Among 9 crystals of space group C2, I looked for one with a band gap of 3.185 eV (within 0.200 eV), calculating the candidates one after another with SCAN in GPAW. Before these calculations, all structures had been relaxed with PBEsol. The mean atomic mass is already known for every candidate and is listed below.

| candidate | mean atomic mass (u) |
|---|---|
| Si2GeO6 | 24.98 |
| Si2SnO6 | 30.10 |
| Ga3In5Se8 | 88.44 |
| GeSnTe2 | 111.63 |
| TiGe2O6 | 32.12 |
| Si2Se3S | 54.19 |
| Ge2Se3S | 69.04 |
| Hf2SiGeO8 | 48.81 |
| SiGeSn2O8 | 38.84 |

Since earlier results for crystals of space group C2 show that a higher mean atomic mass mostly comes with a smaller band gap, that relation is used to decide which candidate to try.

The first candidate is Si2SnO6, and its band gap comes out at 3.979 eV. Being too high, this calls for a candidate with a mean atomic mass that is higher. SiGeSn2O8, at 38.84 u, gives 3.215 eV. Since this meets the target value 3.185 eV, the search is finished.